**Dependence of the volume per atom of SrYIr4C4 (F222) on the pressure and choice of a working point**

The question here is which pressure gives SrYIr4C4 (F222) a volume per atom of 13.75 Å³, to within 0.02 Å³. Calculations with PBEsol, run in VASP, are used to answer it. We can perform runs at 0, 2, 4, 6 and 8 GPa, but at no other settings.

Starting at 0 GPa, the result is 14.07 Å³. Because pressure lowers the volume per atom, a result that is too high tells us which side to search next. The protocol takes 2 GPa and obtains 13.94 Å³. From the last two results a linear estimate of 4.9 GPa follows. The nearest available setting to this is 4 GPa, which gives 13.82 Å³. The last two runs, joined by a straight line, point to roughly 5.2 GPa. The closest setting that can be used is 6 GPa, and it yields 13.70 Å³. The target of 13.75 Å³ lies between the results for 4 GPa and 6 GPa, which are neighbouring settings, but neither result is within the tolerance. The closest is 6 GPa, with 13.70 Å³. A straight line between the two results reaches the target at about 5.2 GPa.